The question addressed by these PBEsol calculations in the unnamed code is at which biaxial strain in the (0001) plane the electron mean free path at 300 K of Ga3Ni2 (P-3m1) equals 16.79 nm, within a tolerance of 0.20 nm. Runs can be performed at -1, 0, +1 and +2 %, and at no settings in between.

The first run, at 0 %, gives 19.47 nm. This is too high, and a single run does not show which direction to go, so a second run is made at +1 %. It gives 18.31 nm. According to a straight line through the previous two runs, the target lies at about +2.3 %. At +2 %, the setting closest to this, the calculation gives 16.90 nm. The result lies within the tolerance, and the search is complete after three runs.